At which biaxial strain in the (0001) plane does the band gap of AlInO3 (R3c) reach 2.535 eV, within 0.020 eV? We answer this with LDA calculations in CP2K 2026.2. Runs can be carried out at -2, -1, 0, +1 and +2 % but not in between or beyond these settings.

We start at 0 %, which gives 2.449 eV. That falls short of the target, but with one point we cannot say which way to move. A run at -2 % gives 2.598 eV. A straight line through the last two runs reaches the target at about -1.2 %. The nearest available setting is -1 %, which gives 2.530 eV. The result falls within the tolerance, which completes the search in three runs.